### Ca5As3H (P6_3/mcm): solving for the biaxial strain in the (0001) plane at a wanted volume per atom

The aim is the biaxial strain in the (0001) plane at which Ca5As3H (P6_3/mcm) has a volume per atom of 23.51 Å³ (tolerance 0.06 Å³). Runs were done with PBE in GPAW 26.7.0. The setting can only take the values -2, -1, 0, +1 and +2 %.

At 0 % the result is 23.17 Å³.

The value so far is too low. Since stretching a crystal usually gives it more volume, the next setting to try is +2 %, which gives 23.81 Å³.

The last two runs, joined by a straight line, reach the target at roughly +1.1 %. At +1 %, the nearest possible setting, the result is 23.49 Å³.

That is within the tolerance of the target, so the search stops here after three runs.